CaSi (Cmcm): biaxial strain in the (001) plane for a specified mean nearest-neighbour distance

The biaxial strain in the (001) plane that brings the mean nearest-neighbour distance of CaSi (Cmcm) to 2.763 Å ± 0.001 Å is sought, using optB86b-vdW in VASP 6.6.1. The answer must come from runs at -0.8, 0, +0.8 and +1.6 %, since these are the only settings that can be computed.

The first run, at −0.8 %, gives 2.753 Å. Stretching a crystal usually moves its atoms apart. As the value is too low, 0 % is the next setting to try. It gives 2.758 Å. A straight line through the last two runs reaches the target near +0.80 %. The nearest available setting, +0.8 %, gives 2.763 Å. This is close enough to 2.763 Å. The search is complete.

The table below lists all runs described above, in the order in which they were made.

\begin{tabular}{lr}
\hline
strain (\%) & mean nearest-neighbour distance (Å) \\
\hline
-0.8 & 2.753 \\
0 & 2.758 \\
0.8 & 2.763 \\
\hline
\end{tabular}